At what biaxial strain in the (001) plane does the density of Ni3Pt (Cu3Au type) reach 12.91 g/cm³, to within 0.01 g/cm³? We answer this with r2SCAN calculations in the unnamed plane-wave code. Calculations are available only at 0, +0.5, +1 and +1.5 %, so the answer has to be one of these settings.

Starting at +1 %, we find 12.85 g/cm³.

The value so far is too low. Since stretching a crystal usually lowers its density, the next setting to try is 0 %, which gives 12.96 g/cm³.

From a straight line through the two latest points, the target should lie at roughly +0.45 %. A run at +0.5 %, the nearest setting to this, yields 12.90 g/cm³.

We have thus reached 12.91 g/cm³ within the tolerance, and the search finishes here.